# Finding a target formation energy in crystals of three elements

Goal: among 10 crystals of three elements, find one whose formation energy is −1.363 eV/atom within 0.050 eV/atom. Calculations use PBEsol in VASP 6.6.1, one crystal at a time.

Here is the mean nearest-neighbour distance of each candidate, taken from earlier calculations.

```
candidate  structure  mean nearest-neighbour distance (Å)
Ta2W2Mo3        C2/m                                2.732
Al2CoAg         P4mm                                2.495
Si2Ge3Sn        P3m1                                2.435
CuSO4           Cmcm                                1.561
Fe2GeN4       spinel                                1.876
GeFe2O4       spinel                                1.875
SnSiO4          Pmmm                                1.879
ScGaN2        Pmn2_1                                1.980
Re3P2S3        P-62m                                2.353
NbSi6C7          R3m                                1.904
```

In crystals of three elements, a higher formation energy mostly goes with a larger mean nearest-neighbour distance, according to earlier results. This guides the search.

First candidate: Re3P2S3, with 0.010 eV/atom. This is too high, so we pick a crystal with a smaller mean nearest-neighbour distance: GeFe2O4, at 1.875 Å. It gives −1.331 eV/atom. The result meets the target of −1.363 eV/atom, so this is our crystal.